At which thickness of a film with (10-10) faces does InSb (wurtzite) attain an electron affinity of 3.740 eV, within 0.020 eV? PBEsol calculations in VASP address this. Runs are available at 4, 8, 11.9 and 15.9 Å and at no intermediate values.

A first calculation at 11.9 Å returns 3.993 eV. This is too high, and one run does not indicate the direction, so a second run at 4 Å follows. It gives 3.731 eV. This lies within the tolerance of the target, so the search ends after two runs.